This search concerns Ga2TeSe (R3m): which biaxial strain in the (0001) plane brings its band gap to 0.49 eV, within 0.01 eV? Each run is a calculation with PBE+D3(BJ) in GPAW. The available settings are limited to -2.25, -1.5, -0.75 and 0 %, and no runs can be made at other values.

The initial run at 0 % gives a value of 0.29 eV. Since the first run was made at an extreme setting and returned a value that was too low, the search can continue in one direction only. The next run used -0.75 % and gave 0.41 eV.

A straight line through the last two runs reaches the target at about -1.25 %. The nearest setting available is -1.5 %, which gives 0.49 eV. This is within the tolerance, and the search ends here.